Looking through crystals of space group Pmm2 for a given longitudinal speed of sound

I used PET-OMat-S in UPET to find which of 10 crystals of space group Pmm2 reaches a longitudinal speed of sound of 3.7 km/s. The tolerance was 0.1 km/s, and each run covered one candidate.

Here is the mean nearest-neighbour distance of each candidate, taken from earlier calculations.

| candidate | mean nearest-neighbour distance (Å) |
|---|---|
| Ag5AuSn2 | 2.96 |
| NiAg3 | 2.78 |
| AlIn5P6 | 2.51 |
| CoCu2Pt2Rh | 2.60 |
| Al2SbP | 2.48 |
| Cd4TeS3 | 2.61 |
| HfTiV2Mo8 | 2.74 |
| YScIn2N4 | 2.32 |
| Mn4Fe3CoPt4 | 2.61 |
| FeCo6Pd | 2.47 |

The choice was guided by earlier results for crystals of space group Pmm2. In those, a larger mean nearest-neighbour distance mostly came with a lower longitudinal speed of sound. FeCo6Pd came first. Its longitudinal speed of sound is 5.4 km/s. The value is too high. Next came NiAg3, with a larger mean nearest-neighbour distance of 2.78 Å. That gives 3.8 km/s. That matches the target of 3.7 km/s. The search ends with this crystal, after two runs.